## Screening of films with (11-20) faces for a target electron affinity

Among 13 films with (11-20) faces, a crystal with an electron affinity of 4.84 eV, within 0.06 eV, is sought. Candidates are calculated one after the other with LDA in VASP. Relaxation of the crystal structures was carried out earlier with PBEsol. For each candidate, the band gap has been determined in earlier calculations. These values are collected in the table below.

```
candidate            crystal structure                     film  band gap (eV)
Ga5In3Bi2N10(11-20)                  –   8 Å, Bi at the surface            1.4
Hg2TeS(11-20)                     P3m1                    8.8 Å            0.8
K3Ag2Bi5S10(11-20)                   –  10 Å, Ag at the surface            0.7
AgInTe2(11-20)                    P3m1                    4.6 Å            1.6
Ge3TeSeS(11-20)                   P3m1                    9.9 Å            0.5
Hg2SeS(11-20)                     P3m1                    4.3 Å            1.4
GaAlN2(11-20)                     P3m1                    7.9 Å            2.1
CdHgTeSe(11-20)                   P3m1                    4.5 Å            1.7
ScGaHgO4(11-20)                    R3m                    6.7 Å            1.6
SiGe2Sn(11-20)                     R3m          4.1 Å, H-capped            1.8
SrCdF4(11-20)                     R-3m                    4.0 Å            4.4
In2CO(11-20)                     P-6m2                    3.9 Å            0.2
GeSnTeS(11-20)                     R3m                    8.2 Å            0.6
```

The selection is guided by a trend seen in earlier results for films with (11-20) faces: where the band gap is larger, the electron affinity is mostly smaller.

A first calculation was made for AgInTe2(11-20), giving 3.96 eV. To bring the result up, a candidate with a smaller band gap is needed. The next calculation is for In2CO(11-20), with a band gap of 0.2 eV, and gives 4.88 eV. The result matches the target, 4.84 eV, and this crystal is accepted. The search is completed after two runs.